# Screening of crystals of three elements for a prescribed band gap

This search determines which of 9 crystals of three elements reaches a band gap of 0.7 eV within 0.1 eV. The band gap is obtained with LDA in FLEUR MaX-R8.1, for one candidate per run. Structures used in these calculations had been relaxed with HSE06.

The mean atomic mass of each candidate is already known and is listed below.

<table>
<tr><th>candidate</th><th>mean atomic mass (u)</th></tr>
<tr><td>CaHfN2 (P4/nmm)</td><td>62</td></tr>
<tr><td>TiGeO4 (I-4m2)</td><td>31</td></tr>
<tr><td>AlAgO2 (R-3m)</td><td>42</td></tr>
<tr><td>CaSiO3 (cubic perovskite)</td><td>23</td></tr>
<tr><td>GaAuS2 (I-42d)</td><td>83</td></tr>
<tr><td>InAgO2 (R-3m)</td><td>64</td></tr>
<tr><td>Sn2SeS3 (R-3m)</td><td>69</td></tr>
<tr><td>SrSnO3 (cubic perovskite)</td><td>51</td></tr>
<tr><td>GaAgO2 (R-3m)</td><td>52</td></tr>
</table>

Among crystals of three elements, a higher mean atomic mass has mostly gone with a smaller band gap in earlier results. The next candidate is chosen on this basis. Run 1, CaHfN2: 1.7 eV. Since the value exceeds the target, the search moves to a higher mean atomic mass. GaAuS2, at 83 u, gives 0.0 eV. A straight line through the last two results puts the target at a mean atomic mass of about 74 u. Of the remaining candidates, Sn2SeS3 (69 u) comes nearest. It gives 0.7 eV. The search is complete: the crystal sought has been identified after three runs.